Here I determine the biaxial strain in its plane at which In6Se5S (single layer) reaches a mean nearest-neighbour distance of 2.6394 Å, within 0.0010 Å, by calculation with PBE in VASP 6.6.1. Runs are only possible at -1, 0, +1 and +2 %.

Starting at 0 %, I get 2.6491 Å. With the value too high, I use the fact that stretching a crystal usually moves its atoms apart and pick -1 % next. This gives 2.6393 Å. With this I have met the target of 2.6394 Å after two runs. For exactly 2.6394 Å, interpolation between my runs gives about -0.99 %.